## Ba2TiRuO6 (P4/mmm): finding the biaxial strain in the (001) plane that gives a chosen mean nearest-neighbour distance

For Ba2TiRuO6 (P4/mmm) I wanted the biaxial strain in the (001) plane at which the mean nearest-neighbour distance reaches 2.134 Å, within 0.002 Å. I searched for it with PET-OMat-S calculations in UPET 0.3.1. The settings are limited to -3, -2, -1 and 0 %, so any run has to use one of them.

I began with a run at 0 % and got 2.174 Å.

At this point the result was too high. It is known that stretching a crystal usually moves its atoms apart, and that told me which side to search on. The next setting was −1 %, with a result of 2.162 Å.

Following a straight line through the last two runs leads to about −3.3 %. The nearest available setting, −3 %, gave 2.133 Å.

Since this lies within the tolerance, no further runs were needed. The search took three runs in total.